**Determination of the share of Hf replaced by Sn at which HfS2 (CdI2 type) attains a specified density**

For HfS2 (CdI2 type), runs with r2SCAN+D3(BJ) in the unnamed code were used to locate the share of Hf replaced by Sn that gives a density of 6.05 g/cm³ ± 0.08 g/cm³. The search is restricted to the computed settings, namely 0, 25, 50, 75 and 100 %.

At 25 %, the initial calculation yields 5.56 g/cm³. Being too low, the result calls for a second run. With no direction known from one run, 0 % is chosen, giving 6.01 g/cm³. The search therefore ends, having required two runs in total.